This part of the data set asks at which biaxial strain in the (001) plane the maximum atomic spin moment of NaVO2 (R-3m) reaches 1.61 μB, within 0.01 μB. The answer comes from calculations with PBEsol in VASP 6.6.1. Within this data set, results can only be looked up at -1.5, 0, +1.5 and +3 %.

The search starts at +3 %, where the result is 1.83 μB.

The first run used a setting at one end of the available range, and its value came out too high. Only settings on one side of it remain, so the next run uses +1.5 %. It gives 1.81 μB.

The last step went the right way but not far enough, so the next run is at 0 %, further on. It gives 1.78 μB.

The direction was right, but the step was too short. The next run, at -1.5 %, gives 1.62 μB.

Since this falls within the tolerance, the search is complete.

The runs described above are summarised in the table below, in the order in which they were performed.

| strain (%) | max. spin moment of an atom (μB) |
|---|---|
| 3 | 1.83 |
| 1.5 | 1.81 |
| 0 | 1.78 |
| -1.5 | 1.62 |